This section describes a search for the biaxial strain in the (001) plane that brings the density of HfMoO5 (Pm) to 6.038 g/cm³, within a tolerance of 0.010 g/cm³. All runs used PET-OMat-S+D3(BJ) in UPET. Only the settings -1.5, -0.75, 0, +0.75 and +1.5 % are accessible in these calculations.

A first run at 0 % gives 6.188 g/cm³. Our value is too high. We know that stretching a crystal usually lowers its density, so the next setting to try is +0.75 %, and it yields 6.113 g/cm³. Fitting a straight line to the last two points gives an estimate of about +1.50 %. The next run is at the nearest available setting, +1.5 %, and gives 6.038 g/cm³. This is within the tolerance, so the search is complete.